Which of 10 crystals that contain cadmium has a Young's modulus of 46.1 GPa, within 1.0 GPa? To answer this, the Young's modulus is computed for each candidate in turn, with r2SCAN in the unnamed code.

For each candidate, the volume per atom has been determined in earlier calculations:

| candidate | structure | volume per atom (Å³) |
|---|---|---|
| AlCdBiTe | R3m | 33.6 |
| ZnCd3Te2SeS | Cm | 29.3 |
| Cd3Br4F2 | I4/mmm | 30.1 |
| ZnCd3O4 | Pm-3m | 12.3 |
| K2ZnCdSb2 | P-6m2 | 33.1 |
| Ga2CdS4 | I-4 | 22.9 |
| In2CdSe4 | I-4 | 29.4 |
| ZnCd3Te2Se2 | Cmm2 | 30.2 |
| CdSn4Se5 | I4/m | 26.6 |
| CdPbS2 | C2/m | 23.5 |

Among crystals that contain cadmium, earlier calculations indicate that those with a larger volume per atom generally have a lower Young's modulus, and the selection was made on this basis. For the first candidate, Ga2CdS4, the Young's modulus comes out as 59.2 GPa. To lower the result, a candidate with a larger volume per atom is selected: CdSn4Se5 (26.6 Å³), giving 61.1 GPa. CdSn4Se5 does not follow the rule of thumb, as its result lies further from the target. Factors other than the volume per atom thus contribute. The search proceeds. Since the result is too high, ZnCd3Te2SeS is chosen next for its larger volume per atom of 29.3 Å³. Its calculated value is 46.1 GPa. Its value lies within the tolerance, and it is thus the crystal sought.